Target: a volume per atom of 14.806 Å³ for Sr2TaBiO6 (R-3), within 0.040 Å³. The setting varied is biaxial strain in the (0001) plane, and the volume per atom is calculated with PET-OMAD-S+D3(BJ) using UPET 0.3.1. Only the following settings can be checked: 0, +1, +2 and +3 %.

A first calculation at 0 % returns 14.343 Å³. The value so far is too low. Since stretching a crystal usually gives it more volume, the next run moves to +1 %, which gives 14.508 Å³. The next setting comes from a straight line through the last two runs, which hits the target at roughly +2.8 %. Nearest available is +3 %, with 14.875 Å³. Since the results at +1 % and +3 % bracket the target, the next run is at +2 %, which lies between them. Result: 14.688 Å³. Since the results for +2 % and +3 % enclose the target of 14.806 Å³ and both lie outside the tolerance, no available setting works. Of the two, +3 % is closer, giving 14.875 Å³. A straight line between them meets the target near +2.6 %.